The search covers 9 crystals with the rutile structure. Target: a shear modulus of 109.3 GPa, tolerance 5.0 GPa. Each candidate is calculated separately with PBE in CP2K.

Known volumes per atom of the candidates, from earlier calculations, are as follows.

```
candidate	volume per atom (Å³)
CaH2	15.3
MnF2	13.5
TiO2	10.7
ZnF2	12.3
WO2	11.1
SiO2	8.0
TeO2	15.2
HfO2	12.5
RuO2	10.7
```

Earlier results for crystals with the rutile structure show that a larger volume per atom mostly goes with a lower shear modulus. This guides the choice among crystals with the rutile structure. SiO2 is calculated first. Its shear modulus is 196.9 GPa. Since the value exceeds the target, TiO2 is chosen next for its larger volume per atom of 10.7 Å³. Result: 106.1 GPa. This crystal meets the target of 109.3 GPa within tolerance. The search ends after two runs.